The aim is to find the pressure at which the band gap of LiC (Immm) equals 2.94 eV to within 0.02 eV. I use PBE+D3 calculations carried out with SIESTA 5.4.2. Calculations were feasible at 0, 2, 4 and 8 GPa and at no other setting.

The initial run at 4 GPa gives a value of 2.89 eV. The value lies below the target. With only one point I cannot tell the direction, so I try 8 GPa next and obtain 2.73 eV. A linear estimate from the last two points gives about 2.8 GPa. I therefore run at 2 GPa, the nearest available setting, and get 2.97 eV. I could not find a setting that reaches 2.94 eV within the tolerance. The neighbouring settings 2 GPa and 4 GPa bracket the target, yet both miss it. I report 2 GPa as the closest, at 2.97 eV, and a straight line between the two results crosses the target at roughly 2.8 GPa.

The runs are summarized below in the order in which they were made.

| pressure (GPa) | band gap (eV) |
|---|---|
| 4 | 2.89 |
| 8 | 2.73 |
| 2 | 2.97 |